# Setting the volume per atom of MoSiC2 (P-4m2) by varying the pressure

Which pressure gives MoSiC2 (P-4m2) a volume per atom of 11.26 Å³, allowing 0.02 Å³? The answer comes from calculations with PBEsol, run in VASP 6.6.1. Runs can only be done at 0, 2.5, 5 and 7.5 GPa. Nothing in between is available.

Starting at 0 GPa, the calculation returns 11.62 Å³. The value so far is too high. Since pressure lowers the volume per atom, the next run moves to 5 GPa, which gives 11.37 Å³. The linear estimate from the last two runs puts the target near 7.2 GPa. We run at 7.5 GPa, the closest setting, and obtain 11.25 Å³. This lies within the tolerance, and the search ends.

For reference, the runs are collected here in the order in which they were carried out.

```
pressure (GPa)  volume per atom (Å³)
0                              11.62
5                              11.37
7.5                            11.25
```